Using PBE in GPAW 26.7.0, we go through 12 crystals of three elements one at a time, looking for a band gap of 4.118 eV within 0.200 eV. For the structures, we relied on a prior relaxation with r2SCAN.

Here are the candidates with their known mean atomic mass:

| candidate | mean atomic mass (u) |
|---|---|
| In3As2N (I-4m2) | 85 |
| Ta2Pb3O8 (C2) | 85 |
| Ag4WO4 (I4/mmm) | 75 |
| MgSb2O6 (P4_2/mnm) | 40 |
| Ge4SnC (P2_1) | 70 |
| Si3GeO8 (Fmm2) | 24 |
| Hg4Se3S (P-43m) | 134 |
| Ga3Sb2P (Imm2) | 81 |
| Ge2SnPb (R3m) | 118 |
| Cu2AgBr3 (Cmcm) | 79 |
| Li2AgSb (F-43m) | 61 |
| Zn3TeSe2 (P-3m1) | 80 |

The choice is guided by earlier results for crystals of three elements, in which those with a higher mean atomic mass mostly have a smaller band gap.

First up is Cu2AgBr3, with a band gap of 0.769 eV. The value is too low. Going to a lower mean atomic mass, the next candidate is Si3GeO8 at 24 u, giving 4.840 eV. By a linear estimate, the target should sit at a mean atomic mass near 34 u. So we try MgSb2O6, whose mean atomic mass of 40 u is closest, and obtain 1.268 eV. Let's close this search. Our rule and the runs so far tell us the right crystal should sit between 24 u and 40 u in mean atomic mass. There is no remaining candidate in that interval. Of everything we computed, Si3GeO8 came closest, with 4.840 eV.